Task: pick out, from 8 nitrogen vacancies, one with a defect formation energy of 2.6 eV (within 0.1 eV). The defect formation energy comes from PET-MAD-S 1.6+D3(BJ) runs in UPET 0.3.1, one crystal per run. The table shows the outward shift of the neighbours for every candidate, taken from earlier calculations.

| candidate | crystal structure | defect | mean outward shift of neighbours (Å) |
|---|---|---|---|
| Si3Ge3N8 | R-3m | N vacancy (next to 3 Ge and 1 Si), cell of 27 atoms | 0.0 |
| TaNb5N6 | Pmm2 | N vacancy (site 1 of 4), cell of 23 atoms | 0.0 |
| AlIn2N3 | P3m1 | N vacancy (site 6 of 6), cell of 47 atoms | 0.0 |
| Hf3N4 | I-43d | N vacancy, cell of 27 atoms | 0.0 |
| YSc4N5 | Immm | N vacancy (site 2 of 3), cell of 29 atoms | 0.1 |
| Ge3N4 | P31c | N vacancy (site 2 of 4), cell of 27 atoms | −0.1 |
| ScAlInN3 | P3m1 | N vacancy (next to 3 In and 3 Sc), −1.5% biaxial strain in the (0001) plane, cell of 23 atoms | 0.0 |
| Sc3Al4GaN8 | R-3m | N vacancy (next to 3 Al, 1 Ga and 2 Sc), cell of 31 atoms | 0.0 |

For nitrogen vacancies, earlier results link outward shift of the neighbours and defect formation energy. Where the outward shift of the neighbours is larger, the defect formation energy is mostly higher too. That steers the search. First up is the N vacancy in AlIn2N3, with a result of 3.3 eV. That is too high. So we pick a crystal with a smaller outward shift of the neighbours: the N vacancy in Ge3N4, whose outward shift of the neighbours is −0.1 Å. It gives 2.6 eV. This is the crystal we were looking for.